Which of 12 crystals of space group P2/m has a volume per atom of 13.0 Å³, within 0.6 Å³? The volume per atom is calculated with r2SCAN in the unnamed code, one candidate at a time.

Each candidate's mean atomic mass, known beforehand, is listed below.

| candidate | mean atomic mass (u) |
|---|---|
| TiCrMo2N4 | 43 |
| ZnSnPb2Te4 | 139 |
| FeRuS4 | 48 |
| TaW3O8 | 72 |
| FeRuTe4 | 111 |
| Ge3Sn | 84 |
| La4N3F3 | 65 |
| Ni2CuAgSn4 | 95 |
| ZrHf3Se8 | 105 |
| AlCuSO | 35 |
| FeRuSe4 | 79 |
| Al5Ag | 40 |

Earlier results for crystals of space group P2/m show that those with a higher mean atomic mass mostly have a larger volume per atom. Used this to choose the next candidate.

Run 1: Al5Ag, with a volume per atom of 16.2 Å³. Too high, so next a crystal with a lower mean atomic mass: AlCuSO (mean atomic mass 35 u), which gives 13.1 Å³. Match found: this is the crystal that was looked for. Search closed.